The question is which of 15 crystals of space group P3m1 has a minimum direct gap of 0.562 eV, within 0.040 eV. The minimum direct gap is calculated with r2SCAN in the unnamed plane-wave code, one candidate at a time. Before these runs, all structures were relaxed with rVV10. Below is the mean atomic mass of each candidate, which is known in advance.

```
candidate    mean atomic mass (u)
W2SeS3                       90.5
Sc3GeSbS7                    46.1
AlBN2                        16.5
WMo3Te3Se5                  104.1
GeBiSb3S7                    72.6
ScGe2SbTe5                  105.6
Mo2SeS3                      61.2
Mo2Te3Se                    108.9
W2Te3Se                     138.2
InGe2SbTe5                  113.3
In3GeSbS7                    63.6
Ge2BiSbTe5                  123.8
GeBi3SbS7                    87.1
ScGeSnSbSe5                  83.7
GeBiSb3Se7                  100.0
```

For crystals of space group P3m1, earlier results suggest that a higher mean atomic mass usually comes with a smaller minimum direct gap, so the choice follows that trend.

A first run on AlBN2 yields 2.341 eV.

That is too high, so a crystal with a higher mean atomic mass comes next: Ge2BiSbTe5, whose mean atomic mass is 123.8 u. It gives 0.545 eV.

Close enough: this is the crystal that was wanted.